Searching films with (010) faces for a given ionisation energy

Problem: find a crystal among 12 films with (010) faces with an ionisation energy of 4.783 eV, within 0.100 eV. Method: calculate the ionisation energy with PBE in Quantum ESPRESSO, candidate by candidate.

The table below lists the band gap of every candidate, taken from earlier calculations.

```
candidate        crystal structure                     film  band gap (eV)
Sb2Te2Se(010)                   Cm                    4.2 Å          1.461
K2Au2GeSe4(010)                  –  10 Å, Se at the surface          1.453
Zr2HfTiO8(010)                Cmmm                    6.8 Å          3.431
ZnGeN2(010)                 Pna2_1                   16.2 Å          1.541
La2ScInO6(010)              P2_1/c                   11.5 Å          2.687
Al2GaAsP2(010)                Imm2                    7.9 Å          1.203
MgTi2O5(010)                  Cmcm                    9.8 Å          2.508
TiSnO4(010)                   Cmmm                   13.4 Å          1.794
LiLa2RuO6(010)              P2_1/c                    5.8 Å          0.654
Ca4AsPI2(010)                 C2/m                    4.4 Å          1.558
GaIn3Sb4(010)                   Cm                    6.9 Å          0.271
Bi4PClO4(010)                 C2/m                    3.9 Å          1.205
```

Among films with (010) faces, a larger band gap mostly goes with a higher ionisation energy, according to earlier results. We use this to choose the next candidate.

For the first candidate, La2ScInO6(010), the calculation gives 5.470 eV.

The result is above the target. We therefore turn to a crystal with a smaller band gap, namely MgTi2O5(010) (2.508 eV), and obtain 7.599 eV.

For MgTi2O5(010), the value went the wrong way, contrary to the rule of thumb. The band gap clearly does not decide everything, and we go on. To bring the value down, we pick a crystal whose band gap is smaller: GaIn3Sb4(010), at 0.271 eV. The result is 4.607 eV.

From a straight line through the two latest results, we expect the target near a band gap of 0.403 eV. The nearest remaining candidate is LiLa2RuO6(010), with 0.654 eV, which gives 4.826 eV.

No further crystals need to be checked, since this one is within the tolerance of the target.